Problem: at which pressure does the lattice parameter c of ZrSnS4 (P-4m2) reach 6.6417 Å, within 0.0090 Å? I answer this with PBEsol calculations in VASP. Only the following settings can be computed: 0, 1, 2 and 4 GPa.

My first calculation is at 2 GPa, and the result is 6.5842 Å. The result is too low. I know that pressure usually shortens the lattice parameters, so the next setting is 0 GPa. It gives 6.6691 Å. A straight line through the last two runs reaches the target at about 0.6 GPa. The nearest available setting is 1 GPa, which gives 6.6245 Å. No setting meets the tolerance. 0 GPa and 1 GPa are neighbours and bracket the target of 6.6417 Å, yet both miss it. I take 1 GPa as the closest, with 6.6245 Å, and note that linear interpolation puts the target at about 0.6 GPa.